Task: set the biaxial strain in the (010) plane so that the band gap of BaGa2As2 (P2_1/c) is 1.06 eV, within 0.02 eV. Method: PBEsol. Program: GPAW. Calculations can be done at -4.5, -3, -1.5 and 0 % and at no other setting.

Start at 0 %. The run gives 1.14 eV. The value from the first run is too high. That run used an extreme setting, so only one direction is left. We take −3 % next. The result is 1.01 eV. A linear estimate from the last two runs gives about −1.8 %. The run is made at −1.5 %, the nearest setting. Result: 1.10 eV. No setting meets the tolerance. The neighbouring settings −3 % and −1.5 % give results on either side of 1.06 eV. Neither is close enough. The closest is −1.5 %, with 1.10 eV. A straight line between the two results reaches 1.06 eV at about −2.2 %.